We look among 13 crystals that contain rubidium for one whose electronic permittivity equals 2.99 to within 0.06. Each candidate in turn receives a PBE calculation in VASP 6.6.1.

The following table gives, for every candidate, the band gap known from earlier calculations.

\begin{tabular}{lrr}
\hline
candidate & structure & band gap (eV) \\
\hline
CsRbPtBr3Cl3 & R3m & 1.673 \\
Rb2SnBr6 & Fm-3m & 1.309 \\
CsRb2KI2Br2 & I-4m2 & 3.814 \\
RbCl & CsCl type & 4.758 \\
CsRbPtCl6 & F-43m & 1.969 \\
RbScZnN2 & P-4m2 & 0.768 \\
RbClO4 & F-43m & 5.198 \\
Rb2PdCl6 & Fm-3m & 1.294 \\
Rb2BrF & P4/mbm & 3.586 \\
CsRbTeBr6 & F-43m & 2.107 \\
CsRbNa2H4O4 & Cm & 2.443 \\
Rb3NaH4 & Pm-3m & 1.528 \\
Rb2CaMgF6 & Fm-3m & 6.758 \\
\hline
\end{tabular}

The choice of the next candidate follows a trend seen in earlier results for crystals that contain rubidium: a larger band gap mostly comes with a lower electronic permittivity.

1. A first calculation, for Rb2SnBr6, returns 3.27.
2. This result is too high, so we turn to a crystal with a larger band gap: CsRbPtCl6, whose band gap is 1.969 eV. It gives 2.98.

This is the crystal the search looks for, and the search ends after two runs.